**Which of the crystals of four elements has the wanted band gap**

Which of 10 crystals of four elements has a band gap of 0.77 eV, within 0.08 eV? The band gap is calculated for one candidate at a time with PBE+D3 in SIESTA 5.4.2. The structures used here come from an earlier relaxation with PBEsol.

The following table gives the known mean atomic mass of each candidate.

```
candidate	mean atomic mass (u)
MgHg2PbS4 (P3m1)	95.1
ZnHgSnS4 (I-4)	73.3
AlInCu2O4 (P-6m2)	41.6
Si3GeSn2N8 (Pm)	36.2
CdCu2SnTe4 (I-42m)	108.6
Ga2InSb2P (Imm2)	88.1
BeSiCO (I2_12_12_1)	16.3
Mg2SiSnN4 (I-4)	31.4
KLaAu4O8 (I-4)	78.1
Al3In2As4P (Imm2)	64.1
```

Among crystals of four elements, a higher mean atomic mass has in earlier results mostly gone together with a smaller band gap. The search draws on this tendency.

For KLaAu4O8, the first candidate, the calculation yields 1.51 eV.

This is too high, so a crystal with a higher mean atomic mass comes next. It is MgHg2PbS4, with a mean atomic mass of 95.1 u, and it gives 0.79 eV.

This meets the target of 0.77 eV within the tolerance. The crystal sought has been found after two runs.